The aim was to find the shear strain between [001] and [110] at which the mean nearest-neighbour distance of SrCo2As2 (I4/mmm) reached 2.4955 Å, within 0.0020 Å. This was determined by calculations with MACE-MPA-0 in MACE 0.3.16. Only the settings 0, +2.25, +4.5 and +6.75 % were open to calculation.

The search began at 0 %, where the calculation gave 2.5200 Å.

The value from the first run was too high, and that run had already used a setting at the limit of the range. This left settings on one side only. The run with +2.25 % gave 2.5078 Å.

The straight line through the two most recent results crossed the target near +4.5 %. At +4.5 %, the nearest available setting, the result was 2.4955 Å.

With this value inside the tolerance, the search was complete after three runs.